Which of 12 crystals that contain silicon has a longitudinal speed of sound of 4.0 km/s, within 0.2 km/s? The longitudinal speed of sound is calculated with PET-OMAD-S in UPET 0.3.1, one candidate at a time.

Each candidate's volume per atom is known from earlier calculations and appears in the following table.

```
candidate	structure	volume per atom (Å³)
HfTa2Si6	C222	14.77
SiGe7	P3m1	22.36
SiGe3Sn2	Cm	25.83
Si4GeC	C222_1	16.28
Si7Ge3Sn4	R3m	24.22
Mg3ZnSi4N8	P1	10.57
Mg2TiSiO6	R3	9.49
Si5Ge3	P-43m	20.90
SiO2	I-42d	15.24
Si2CN4	P2_1/m	9.01
Si3Ge5SnPb	Cm	24.29
SiGeSn2	C2/m	27.56
```

The choice rests on earlier results for crystals that contain silicon, in which a larger volume per atom mostly comes with a lower longitudinal speed of sound.

1. First up is Si5Ge3, with a result of 6.3 km/s.
2. That is too high, so a crystal with a larger volume per atom comes next: SiGeSn2, with 27.56 Å³. It gives 4.1 km/s.

This crystal is the one that was looked for, so the search ends here.